Out of 13 crystals of space group R-3m, we want the one with a maximum zone-centre phonon frequency without LO shift of 320 cm⁻¹, give or take 20 cm⁻¹. Each candidate gets its own PET-OMAD-S run in UPET.

The table below shows the mean nearest-neighbour distance for each candidate. We have these from earlier calculations.

<table>
<tr><th>candidate</th><th>mean nearest-neighbour distance (Å)</th></tr>
<tr><td>Mg4GaSb</td><td>2.74</td></tr>
<tr><td>CaMgO2</td><td>2.22</td></tr>
<tr><td>ZrSn3Te8</td><td>2.91</td></tr>
<tr><td>B6Sb</td><td>1.81</td></tr>
<tr><td>RbInSe2</td><td>2.94</td></tr>
<tr><td>KBiS2</td><td>2.92</td></tr>
<tr><td>Hf3NbN4</td><td>2.23</td></tr>
<tr><td>Zr2Nb3N5</td><td>2.21</td></tr>
<tr><td>Zr4NbN5</td><td>2.25</td></tr>
<tr><td>NaGaSe2</td><td>2.70</td></tr>
<tr><td>ScCuTe2</td><td>2.82</td></tr>
<tr><td>Ba2CuClO2</td><td>2.29</td></tr>
<tr><td>SrCaF4</td><td>2.37</td></tr>
</table>

We look at earlier results for crystals of space group R-3m. Those with a larger mean nearest-neighbour distance mostly show a lower maximum zone-centre phonon frequency without LO shift. So we choose with that in mind.

We start with Mg4GaSb. Its maximum zone-centre phonon frequency without LO shift comes out at 258 cm⁻¹.

Too low. So next we want a smaller mean nearest-neighbour distance. That's NaGaSe2, at 2.70 Å. It gives 236 cm⁻¹.

With NaGaSe2 we drifted away from the target. So there's more to it than the mean nearest-neighbour distance. Let's continue. Since the value falls short, we turn to SrCaF4, with a smaller mean nearest-neighbour distance of 2.37 Å. The result is 321 cm⁻¹.

That matches 320 cm⁻¹. This is the one. It took three runs.